Target lattice parameter c for In2AsP (P3m1): a search over the share of In replaced by Ga

To find the share of In replaced by Ga for which the lattice parameter c of In2AsP (P3m1) is 6.54 Å (within 0.03 Å), I ran a series of PBE calculations in Quantum ESPRESSO 7.5. Only 0, 16.7, 66.7, 83.3 and 100 % can be used as settings.

I started at 83.3 %, which gives 6.62 Å. The first result exceeds the target. To find out which way to go, I made a second run at 66.7 % and obtained 6.69 Å. That moved the result away from the target, so the next run was on the other side, at 100 %. It yields 6.54 Å. That is close enough to the target of 6.54 Å, and no further runs were needed.